The aim here is a band gap of 2.66 eV for MgAlInO4 (R3m), accurate to 0.01 eV, and the setting to vary is the pressure. All runs use PBE in ABINIT 10.8.3. We should keep in mind that runs can only be made at the following settings: 0, 1.5, 3 and 4.5 GPa.

Starting at 0 GPa, we find 2.48 eV.

The first run used a setting at one end of the available range, and its value came out too low. Only settings on one side remain, so the next run uses 1.5 GPa. It gives 2.54 eV.

A straight line through the last two runs reaches the target at about 4.5 GPa. The nearest available setting is 4.5 GPa, and it gives 2.66 eV.

The result is close enough to the target of 2.66 eV, and no further runs are needed.